There are 15 candidates, all crystals that contain cadmium. The goal is a band gap of 2.64 eV, with a tolerance of 0.10 eV. Calculations use HSE06 in the unnamed code, one crystal at a time. The structures were relaxed beforehand with LDA. For every candidate, the mean atomic mass is already known:

<table>
<tr><th>candidate</th><th>structure</th><th>mean atomic mass (u)</th></tr>
<tr><td>ScInCdO4</td><td>R3m</td><td>48.03</td></tr>
<tr><td>CdNiS2</td><td>Fd-3m</td><td>58.81</td></tr>
<tr><td>CdNiO2</td><td>P3m1</td><td>50.78</td></tr>
<tr><td>CdPt2Se3</td><td>P-3m1</td><td>123.25</td></tr>
<tr><td>AlInCdO4</td><td>R3m</td><td>45.46</td></tr>
<tr><td>V2Cd2O7</td><td>C2/m</td><td>39.88</td></tr>
<tr><td>ZnCdTeSe</td><td>R3m</td><td>96.09</td></tr>
<tr><td>CdSn5Se6</td><td>Cmm2</td><td>98.32</td></tr>
<tr><td>ZnCdO2</td><td>P3m1</td><td>52.45</td></tr>
<tr><td>In2CdSiO6</td><td>I4/m</td><td>46.61</td></tr>
<tr><td>Cs2CdPbBr6</td><td>Pmm2</td><td>106.49</td></tr>
<tr><td>YInCdO4</td><td>R3m</td><td>54.30</td></tr>
<tr><td>MnCdO2</td><td>P3m1</td><td>49.84</td></tr>
<tr><td>Mg2CdHg2Te3S2</td><td>Cm</td><td>100.91</td></tr>
<tr><td>MnCd2NiO4</td><td>P3m1</td><td>50.31</td></tr>
</table>

Earlier results for crystals that contain cadmium show a trend. Those with a higher mean atomic mass mostly have a smaller band gap. This guides the choice. Cs2CdPbBr6 is calculated first. It gives 1.29 eV. That is too low. The next candidate has a lower mean atomic mass: CdNiS2, at 58.81 u. It gives 0.00 eV. CdNiS2 breaks the rule of thumb. Its result lies further from the target. So the mean atomic mass is not all that counts. As the value falls short of the target, the next candidate is chosen with a lower mean atomic mass. This is V2Cd2O7 (39.88 u), which yields 3.89 eV. By a linear estimate, the target lies near a mean atomic mass of 45.96 u. The next candidate is AlInCdO4 (45.46 u), the closest left. It gives 2.66 eV. The result matches 2.64 eV. This crystal is the answer.